**Matching a target band gap within crystals of space group Cm that contain phosphorus**

The question is which of 12 crystals of space group Cm that contain phosphorus reaches a band gap of 0.90 eV, within 0.04 eV. Each candidate is calculated in turn, with HSE06@PBE in GPAW 26.7.0. These calculations start from structures relaxed with another method, PBE. Each candidate's mean atomic mass is already available:

<table>
<tr><th>candidate</th><th>mean atomic mass (u)</th></tr>
<tr><td>Al2Ga4Sb2AsP3</td><td>62.02</td></tr>
<tr><td>Al2GaAsP2</td><td>43.43</td></tr>
<tr><td>Cs4Sb3AsP2</td><td>103.38</td></tr>
<tr><td>Al3In3As2P4</td><td>58.26</td></tr>
<tr><td>AlB5P6</td><td>22.24</td></tr>
<tr><td>Al6Ga2SbP7</td><td>39.99</td></tr>
<tr><td>AlGa4Sb2P3</td><td>64.23</td></tr>
<tr><td>Ga4AsP3</td><td>55.84</td></tr>
<tr><td>Tl6SbPO6</td><td>105.36</td></tr>
<tr><td>Al5GaAs4P2</td><td>47.19</td></tr>
<tr><td>Ga4B3P7</td><td>37.72</td></tr>
<tr><td>Al3Ga2As3P2</td><td>50.71</td></tr>
</table>

Earlier data on crystals of space group Cm that contain phosphorus: mean atomic mass and band gap mostly move in opposite directions. So a higher mean atomic mass points to a smaller band gap. This guides the selection.

The first candidate, Al2Ga4Sb2AsP3, gives 1.05 eV. The result is too high. Next is a crystal with a higher mean atomic mass: AlGa4Sb2P3, with 64.23 u. It gives 1.09 eV. This step went away from the target, although the rule of thumb said otherwise. So the mean atomic mass does not explain everything. AlGa4Sb2P3 is set aside, and the search continues. Since the value is too high, the search moves to a higher mean atomic mass and takes Cs4Sb3AsP2 (103.38 u), which yields 0.90 eV. This crystal meets the target. The search is complete.